For ZrHfCN (R3m), the biaxial strain in the (0001) plane is sought at which the in-plane stress equals 9.1 GPa to within 1.0 GPa. The calculations use PBE in VASP. Only the settings -2, -1, +1 and +2 % are available for runs.

The initial run at −2 % gives a value of −11.0 GPa. As more stretching needs more tensile stress, and the present result is too low, the setting −1 % lies on the appropriate side. Its run gives −5.3 GPa. Going further in the same direction, to +2 %, gives 9.7 GPa. This is within the tolerance, and the search ends here.

The table below records each run in the order performed.

| strain (%) | in-plane stress (GPa) |
|---|---|
| −2 | −11.0 |
| −1 | −5.3 |
| 2 | 9.7 |